At which biaxial strain in its plane does the work function of HfSnSe4 (single layer) come to 6.357 eV, within 0.010 eV? We settle this by calculations with HSEsol in VASP. These calculations start from structures previously relaxed with PBEsol. Calculations are available only at the following settings: -1, -0.5, 0, +0.5 and +1 %.

Starting at -0.5 %, the result is 6.213 eV. This is too low, and from one run alone we cannot tell which way to go. A second run at +0.5 % gives 6.314 eV. From a linear estimate based on the last two runs, the target should be reached near +0.93 %. The closest setting we can use is +1 %, and it yields 6.362 eV. That is close enough to the target of 6.357 eV, and the search stops.